The biaxial strain in the (001) plane is varied until the band gap of Sc2Si2O7 (C2/m) equals 4.361 eV to within 0.007 eV. Each run is a calculation with PBE in SIESTA. All calculations were performed on structures that had been relaxed beforehand with PBEsol. Calculations are available only at the following settings: -2, -1, 0, +1 and +2 %.

The first run, at 0 %, gives 4.384 eV. The target has been exceeded. A second point is needed to determine the direction, so a run at +1 % follows, giving 4.348 eV. No available setting reproduces 4.361 eV within the tolerance. The neighbouring settings 0 % and +1 % bracket the target, and the better of them, +1 %, gives 4.348 eV. A straight line through both results reaches the target at approximately +0.6 %.